Crystals of space group I4_1/a: looking for a chosen mean nearest-neighbour distance

Among 12 crystals of space group I4_1/a I want to find one with a mean nearest-neighbour distance of 2.044 Å, within 0.010 Å. The mean nearest-neighbour distance is computed with PBEsol in GPAW for one candidate after another. I already know the mean atomic mass of all candidates. Here it is:

```
candidate	mean atomic mass (u)
HfNbO4	55.90
WPbS4	86.55
BaAu2O4	85.04
SnSiO4	35.13
BiAsO4	57.98
SrAu2O4	77.94
VInO4	38.29
ZrGeO4	37.98
LuVO4	48.32
AgO	61.93
YVO4	33.97
CaAu2O4	71.14
```

Earlier results for crystals of space group I4_1/a show that those with a higher mean atomic mass mostly have a larger mean nearest-neighbour distance. I use this to guide my choice.

1. To begin, I calculate WPbS4 and obtain a mean nearest-neighbour distance of 2.321 Å.
2. Since the value lies above the target, I choose a crystal with a lower mean atomic mass. This is HfNbO4 (55.90 u), which gives 2.003 Å.
3. A linear estimate from the last two runs gives a mean atomic mass of about 59.85 u. The closest candidate still available is BiAsO4, at 57.98 u, and it comes out at 1.840 Å.
4. With BiAsO4 the value went the wrong way, contrary to the rule of thumb. Clearly the mean atomic mass does not decide everything, and the search continues. Since the value lies below the target, I choose a crystal with a higher mean atomic mass. This is SrAu2O4 (77.94 u), which gives 2.106 Å.
5. Drawing a straight line through the two latest points, I expect the target at a mean atomic mass of about 73.29 u. I take CaAu2O4, at 71.14 u, the nearest one left, and obtain 2.085 Å.
6. From a linear estimate based on the last two results, the target should lie near a mean atomic mass of 57.86 u. The closest remaining candidate is AgO (61.93 u). It gives 2.042 Å.

That meets the target 2.044 Å within the tolerance, so the search ends with this crystal.